# Screening films that contain silicon for a target ionisation energy

Target: an ionisation energy of 4.61 eV, within 0.10 eV, among 13 films that contain silicon. Candidates are computed in turn with PBEsol in VASP.

The table lists the band gap of each candidate, as known from earlier calculations.

```
candidate	crystal structure	film	band gap (eV)
Si3Sn(001)	Cmcm	6.0 Å, H-capped	1.36
SiC(110)	zinc blende	6.2 Å, H-capped	2.33
Si2Ge3Sn(100)	I-4m2	8.1 Å, H-capped	0.80
Si6SO11(10-11)	–	14 Å, S at the surface	1.25
Si4F(111)	–	13 Å, H-capped, F at the surface	0.69
Si2PbC3(11-20)	P3m1	9.9 Å	0.45
CaMgSi(010)	–	9 Å, Mg at the surface	0.30
CdSiN2(11-20)	R3m	7.8 Å	0.54
SiS2(110)	I-42d	11.4 Å	2.40
HfSiC2(11-20)	R3m	11.5 Å	0.47
ZrSiN2F2(010)	–	7 Å, F at the surface	2.70
Si3Ge(100)	Pmn2_1	7.8 Å, H-capped	1.10
SiGeO4(100)	Cmmm	9.1 Å	2.50
```

Since a larger band gap has mostly meant a higher ionisation energy for films that contain silicon in earlier results, the next candidate is picked by its band gap.

HfSiC2(11-20) comes first. Its ionisation energy is 3.64 eV. To go up, the next choice is Si3Ge(100), whose band gap of 1.10 eV is larger. It gives 4.63 eV. The result meets the target of 4.61 eV, which ends the search with this crystal.